Find, with r2SCAN in VASP, the share of Si replaced by Ge that gives Pt2Si (P-62m) a mean nearest-neighbour distance of 2.412 Å within 0.004 Å. The available settings are 0, 33.3, 66.7 and 100 %, and no others.

The run at 100 % comes out at 2.485 Å.

With the extreme setting the value is too high, which leaves settings on one side only. 66.7 % comes next and gives 2.466 Å.

Not far enough yet. Further on, at 33.3 %, the result is 2.458 Å.

The trend is right but too small, so 0 % follows and gives 2.412 Å.

This matches 2.412 Å within the tolerance. The search ends after four runs.

The table below gathers these runs in sequence.

```
share replaced (%)  mean nearest-neighbour distance (Å)
100                                               2.485
66.7                                              2.466
33.3                                              2.458
0                                                 2.412
```